To find the biaxial strain in the (001) plane that gives SiO2 (C2) a band gap of 5.71 eV (within 0.01 eV), I ran VASP 6.6.1 with PBEsol at several settings. We can only run it at -2, -1, 0, +1 and +2 %.

At 0 %, the result was 5.75 eV. That is too high. One run doesn't tell which way to go, so I ran a second one at +2 %. It gave 5.67 eV. A straight line through the two latest results hits the target near +1.0 %. The nearest setting is +1 %, and there the result was 5.72 eV. This lies within the tolerance of the target. The search took three runs.